Target: a shortest interatomic distance of 2.786 Å for SnAu (NiAs type), within 0.004 Å, reached by adjusting the biaxial strain in the plane normal to [001]. Method: PBEsol, in the unnamed plane-wave code. Calculations are available only at the following settings: -0.4, 0, +0.34, +0.82 and +4.28 %.

Run 1 is made at 0 %. It gives 2.776 Å. This is too low. One run does not show which way to move, so a second run is made at +0.82 %. It gives 2.760 Å. The last two runs, joined by a straight line, point to roughly −0.51 %. The closest setting that can be used is −0.4 %, and it yields 2.785 Å. The result lies close enough to the target of 2.786 Å, and the search stops after three runs.